Which of the 12 crystals that contain ruthenium has a density of 5.619 g/cm³, to within 0.300 g/cm³? Calculations with PET-MAD-S 1.6 in UPET answer this, taking one candidate at a time.

Values of mean atomic mass, already known for all candidates, are as follows.

| candidate | structure | mean atomic mass (u) |
|---|---|---|
| ScRu | CsCl type | 73 |
| Al2Ru | antifluorite | 52 |
| MnRuP2 | P2_1/m | 54 |
| PtRu9 | P-6m2 | 110 |
| NiRuSi4 | P4/mmm | 45 |
| Ru3Mo | P6_3/mmc | 100 |
| TiAl5Ru6 | Cmmm | 66 |
| Al2NiRu | Cmmm | 53 |
| NbPtRu2 | P4/mmm | 123 |
| RuWC2 | P3m1 | 77 |
| NbVRuC | P-6m2 | 64 |
| ScHfRu2 | P4/mmm | 106 |

Earlier results for crystals that contain ruthenium show that those with a higher mean atomic mass mostly have a higher density. This guides the choice of the next candidate.

Run 1: RuWC2, 10.452 g/cm³.

Since the value lies above the target, NiRuSi4 is chosen for its lower mean atomic mass of 45 u. It yields 5.412 g/cm³.

With this result the crystal matches the target of 5.619 g/cm³ within the tolerance, and the search stops.